### Finding the biaxial strain in its plane at which W2MoS6 (single layer) reaches a given mean nearest-neighbour distance

Consider W2MoS6 (single layer). Calculations with PBEsol in VASP 6.6.1 are used to find the biaxial strain in its plane at which its mean nearest-neighbour distance equals 2.402 Å, to within 0.001 Å. We are restricted to the settings -1, -0.5, 0, +0.5 and +1 %, and no other runs can be performed.

We begin at 0 % and obtain 2.395 Å.

So far the value is too low. Since stretching a crystal usually moves its atoms apart, the next setting should lie on the side that corrects this, and we therefore try +1 %, which gives 2.401 Å.

The result is within the tolerance of the target, so we stop here, having made two runs.